For NbReWS6 (single layer), the biaxial strain in its plane is sought at which the minimum direct gap equals 1.3 eV, with a tolerance of 0.1 eV. The values are obtained from calculations with GLLB-SC in GPAW. The atomic positions and cell shapes were taken from earlier relaxations carried out with r2SCAN. The set of permitted settings comprises 0, +1.2, +2.4 and +3.6 % and nothing beyond these.

The first run, at +1.2 %, gives 1.7 eV. As the value is too high and the direction of change is not yet known, a second run at 0 % is performed, with a result of 1.9 eV.

A straight line fitted to the last two values meets the target at approximately +3.6 %. The run at +3.6 %, the setting closest to this estimate, returns 1.4 eV. The target of 1.3 eV is met at +3.6 %, where the result is 1.4 eV. In all, three runs were made.